For Mo (bcc), the share of Mo replaced by W that brings the Young's modulus to 345.7 GPa within 4.0 GPa was sought through calculations with EAM in LAMMPS. No settings other than 0, 25, 50, 75 and 100 % can be used in the calculations.

Initially, a value of 356.9 GPa was obtained at 50 %.

The result exceeds the target. Since one run cannot indicate the direction, a further run was made at 100 %, which yielded 405.9 GPa.

Since the last step led away from the target, the setting was changed to 25 %, on the other side, yielding 344.9 GPa.

This result is within the tolerance, so the search was concluded.

Between the runs, exactly 345.7 GPa is reached by interpolation at about 26.7 %.

All runs are summarized below in chronological order.

| share replaced (%) | Young's modulus (GPa) |
|---|---|
| 50 | 356.9 |
| 100 | 405.9 |
| 25 | 344.9 |